The aim here is to find the biaxial strain in the (001) plane that gives Mg2GeSnN4 (Pc) a minimum direct gap of 1.682 eV, within 0.007 eV. All runs use PBEsol, in VASP 6.6.1. The available runs are limited to -1, 0, +1 and +2 %.

The search starts at +1 %. This gives 1.759 eV. This is above the target. A second run, at −1 %, is needed to find the direction. It gives 1.824 eV.

The last step went the wrong way. The next run is at +2 %, on the other side. It gives 1.678 eV. The result is close enough to the target. The search took three runs. Interpolation between the runs puts the exact value of 1.682 eV at about +1.95 %.